Problem: which of 12 crystals of 5 elements has an effective hole mass of 2.681 mₑ, within 0.100 mₑ? The effective hole mass is calculated with PBE in VASP, one candidate at a time.

Earlier calculations give the following values of minimum direct gap for the candidates.

| candidate | minimum direct gap (eV) |
|---|---|
| SrLiLaTi3O9 (P3m1) | 2.340 |
| NaLaTi4Pb2O12 (P-42m) | 1.815 |
| Ga4Tl4TeSe6S (Amm2) | 0.605 |
| CsKLaAgCl6 (F-43m) | 3.623 |
| CuAg2TeS3I (Cm) | 0.735 |
| CsKScAgCl6 (F-43m) | 3.270 |
| Zn2CdSnTe2Se2 (Cmm2) | 1.146 |
| Al2In2SbAs2P (C2) | 0.549 |
| YScAlBiO6 (R3) | 2.656 |
| Na2AlInSi4O12 (C2) | 4.337 |
| TaNbAl2Pb4O12 (I4/mmm) | 1.212 |
| Cs2InBiBrCl5 (I4mm) | 1.423 |

Guide for the choice: in earlier results for crystals of 5 elements, the effective hole mass is mostly larger where the minimum direct gap is larger.

The first candidate is SrLiLaTi3O9, with an effective hole mass of 1.410 mₑ. The result lies below the target, so Na2AlInSi4O12, whose minimum direct gap is larger at 4.337 eV, is tried. It gives 2.721 mₑ. This is the crystal that was looked for, so the search ends here.